Finding the thickness of a film with (10-10) faces that gives Ta2C (CdI2 type) its wanted density of states near the Fermi level

Calculations with r2SCAN in GPAW 26.7.0 tell us at which thickness of a film with (10-10) faces the density of states near the Fermi level of Ta2C (CdI2 type) equals 0.77 states/eV per atom within 0.02 states/eV per atom. Only the settings 5.4, 8, 10.7 and 13.4 Å are available for a run, and the search stays within them.

At 5.4 Å, the first calculation yields 0.90 states/eV per atom. The search starts at the end of the available range, but the value there is too high. As a result, every remaining candidate lies on one side, and 8 Å comes next. It yields 0.76 states/eV per atom. The result falls within the tolerance, which completes the search.